### Finding the biaxial strain in the (001) plane at which Si2GeSnO8 (Imm2) attains a chosen band gap

This section concerns the biaxial strain in the (001) plane needed for the band gap of Si2GeSnO8 (Imm2) to reach 2.481 eV, within a tolerance of 0.020 eV. I ran PBEsol calculations in VASP at successive settings. Calculations can be carried out only at the following settings: -2, -1, 0, +1 and +2 %.

I started the search at +2 %, which gave 2.409 eV. My first run, at an end of the range of settings, fell short of the target. With every remaining setting on one side of it, I continued with 0 % and obtained 2.573 eV.

The last two runs, joined by a straight line, point to about +1.1 %. At +1 %, the closest available setting, I obtained 2.487 eV. The result agrees with the target within the tolerance, and the search was complete after three runs.